Which of 9 crystals of space group R-3m has a volume per atom of 16.82 Å³, within 0.50 Å³? Calculations with LDA in CP2K are run for one candidate at a time.

The following table gives the known mean atomic mass of each candidate.

| candidate | mean atomic mass (u) |
|---|---|
| Si3Sn2 | 64.3 |
| Zn6As3P | 64.8 |
| Hg6As3P | 145.9 |
| GaAgO2 | 52.4 |
| MoS2 | 53.4 |
| Ga4P3 | 53.1 |
| NiO | 37.3 |
| Cd6As3P | 93.0 |
| Al3Ni | 34.9 |

For crystals of space group R-3m, those with a higher mean atomic mass have mostly shown a larger volume per atom in earlier results. The choice of the next candidate follows this pattern.

The first candidate is Si3Sn2. Its volume per atom comes out as 24.39 Å³.

This result is too high. A crystal with a lower mean atomic mass is taken next. This is Al3Ni, with a mean atomic mass of 34.9 u, and it gives 13.62 Å³.

Drawing a straight line through the two latest results gives a mean atomic mass of roughly 43.6 u. Among those left, NiO lies nearest, at 37.3 u. It yields 8.39 Å³.

Contrary to the expected trend, NiO takes the value further from the target. This shows that the mean atomic mass is not the only factor. The search continues. Since the result is too low, a candidate with a higher mean atomic mass is chosen. MoS2 has a mean atomic mass of 53.4 u and gives 16.50 Å³.

This crystal meets the target of 16.82 Å³ within the tolerance. Four runs were needed in total.